We searched for the share of Ba replaced by Cs that brings the lattice parameter c of BaSn2 (P-3m1) to 5.42 Å within 0.01 Å, using PBEsol in Quantum ESPRESSO 7.5. Runs are available only at 0, 11.11, 16.67 and 25 %.

A first calculation at 11.11 % yields 5.48 Å.
Since the value is too high and one run leaves the direction open, we test 0 % and get 5.42 Å.
This lies close enough to the target of 5.42 Å, and the search is complete after two runs.